Search of crystals that contain carbon for a wanted effective electron mass

Which of these 11 crystals that contain carbon has an effective electron mass of 1.99 mₑ, give or take 0.06 mₑ? One candidate at a time, PBE calculations in GPAW 26.7.0 answer that. From earlier calculations, the band gap of each candidate is already known:

```
candidate,structure,band gap (eV)
ZrHfSi8C10,Cm,0.8
TiC2O6,C222,2.7
NbAlC2,P6_3mc,0.6
TaGaC2,P6_3mc,0.6
MnCO3,R-3c,2.4
SiSnCO6,P2,2.5
HfSi7C8,Pm,1.5
Ag2CO3,P2_1/m,0.5
SiC3O8,P3m1,2.1
CaMgC2O6,R-3,5.1
Si2SnCO8,P3,2.6
```

For crystals that contain carbon, earlier results suggest that a larger band gap usually comes with a larger effective electron mass, so the choice follows that trend.

A first run on NbAlC2 yields 0.51 mₑ. Since the result is below the target, I picked CaMgC2O6, with a larger band gap of 5.1 eV, and got 1.99 mₑ. With that, the search is over, since this crystal meets the target within tolerance.